Finding the biaxial strain in the (010) plane that gives ScTaO4 (Pc) a set mean nearest-neighbour distance

The mean nearest-neighbour distance of ScTaO4 (Pc) depends on the biaxial strain in the (010) plane. We look for the setting that gives 1.9882 Å, within 0.0010 Å. Each run uses r2SCAN in VASP. Only a fixed set of settings is available: -2, -1, 0, +1 and +2 %.

The search starts at +1 %, with a result of 1.9908 Å. The value is too high. One run does not show which way to go, so we try −1 %. It gives 1.9971 Å. We draw a straight line through the last two results. It hits the target near +1.8 %. We run at +2 %, the closest setting, and get 1.9844 Å. No setting meets the target of 1.9882 Å. The settings +1 % and +2 % are neighbours, and the target lies between their results. Neither result falls within the tolerance. The closest is +1 %, with 1.9908 Å. A straight line between the two results reaches 1.9882 Å at about +1.4 %.